### Biaxial strain in the (0001) plane required for a target band gap in WMo3Se4S4 (P3m1)

The question is which biaxial strain in the (0001) plane brings the band gap of WMo3Se4S4 (P3m1) to 0.74 eV, with a tolerance of 0.02 eV. It is answered with optB88-vdW calculations in CP2K. The crystal structures were relaxed with r2SCAN+D3(BJ) before these calculations. Only the following settings can be computed: -2, -1, 0, +1 and +2 %.

A first run at 0 % yields 0.53 eV. A second run at +2 % is needed to establish the direction, since the first value is too low. It gives 0.17 eV. The last two runs define a straight line that meets the target at about -1.2 %. Running at the nearest available setting, -1 %, gives 0.71 eV. The last step went the right way but not far enough, so the next run is at -2 %. It gives 0.75 eV. This run is within the tolerance. No further settings are tried.